At which biaxial strain in the (11-20) plane the density of HgZnTe2 (R3m) comes to 6.85 g/cm³, within 0.01 g/cm³, is settled here by calculations with PBEsol in VASP. Only the settings -1, 0, +1 and +2 % were available for the runs.

At 0 %, the first run yields 6.93 g/cm³.
It is known that stretching a crystal usually lowers its density. With the present value too high, the next run therefore uses +1 %, which yields 6.85 g/cm³.
The tolerance is satisfied at this point, which concludes the search.